At what share of Pd replaced by In does the lattice parameter c of NiPd (R-3m) come to 12.62 Å, to within 0.01 Å? I looked for it with PBEsol, run in VASP. Any run would have to use one of 0, 6.25, 12.5 and 25 %.

At 0 %, the first result is 12.51 Å. My first run sat at the very end of the available settings. Its value came out too low. So the search can only move in one direction. I ran 12.5 % next. The result is 12.62 Å. That result meets the target within the tolerance. No further runs are needed.